At which pressure does the lattice parameter a of AlGa2InSb2As2 (Cm) reach 14.140 Å, within 0.008 Å? Calculations with PET-MAD-S 1.6 in UPET answer this. Calculations can be done at 0, 0.5, 1 and 2 GPa and at no other setting.

The first value, obtained at 2 GPa, is 13.991 Å.

It is known that pressure usually shortens the lattice parameters. With the current value too low, the search continues at 0.5 GPa, which yields 14.103 Å.

By a linear estimate from the last two runs, the target lies at about 0.00 GPa. The next run is at 0 GPa, the nearest available setting, and gives 14.144 Å.

The result lies close enough to 14.140 Å, so the search stops after three runs.